The search looked for a net spin moment per atom of 1.144 μB, within 0.060 μB, among 11 films with (100) faces. Each candidate was calculated in turn in the unnamed plane-wave code at the PBEsol level.

Below, each candidate is listed with its density of states near the Fermi level, taken from earlier calculations.

\begin{tabular}{lrrr}
\hline
candidate & crystal structure & film & DOS within 0.2 eV of the Fermi level (states/eV per atom) \\
\hline
Mn2PtRuP2(100) & Pmn2\_1 & 7.3 Å & 0.70 \\
LaYMn2As2(100) & – & 8 Å, Y at the surface & 0.89 \\
Sr2Fe2Se2OF2(100) & I4/mmm & 6.0 Å & 0.48 \\
NbVO4(100) & Imm2 & 7.9 Å & 0.27 \\
AlCo3Cu5(100) & – & 8 Å, Co at the surface & 1.13 \\
CrNi3(100) & I4/mmm & 3.5 Å & 1.44 \\
Sr2CoCu2S2O2(100) & I4/mmm & 5.7 Å & 0.33 \\
FeCoNi(100) & I4mm & 3.7 Å & 1.20 \\
FeCo2Ni2(100) & C2/m & 10.6 Å & 1.16 \\
FeCo8(100) & I4/mmm & 3.7 Å & 1.56 \\
FeMoSi2(100) & P2\_1 & 9.3 Å & 0.84 \\
\hline
\end{tabular}

Earlier results for films with (100) faces showed that those with a higher density of states near the Fermi level mostly had a larger net spin moment per atom, and this guided the choice of candidates. Sr2CoCu2S2O2(100) was calculated first. Its net spin moment per atom was 0.258 μB. To raise the value, LaYMn2As2(100) was calculated next, its density of states near the Fermi level being 0.89 states/eV per atom and thus higher. The result was 0.505 μB. Too low. The search moved to a higher density of states near the Fermi level and chose CrNi3(100), at 1.44 states/eV per atom, which gave 0.616 μB. The result was too low, so a crystal with a higher density of states near the Fermi level was taken next: FeCo8(100), whose density of states near the Fermi level is 1.56 states/eV per atom. It gave 1.854 μB. After four runs, the search ended without a match. The results so far and the rule that guided the search placed the density of states near the Fermi level of the wanted crystal between 1.44 states/eV per atom and 1.56 states/eV per atom, but none of the untried candidates fell in that range. The closest result was that of CrNi3(100), at 0.616 μB.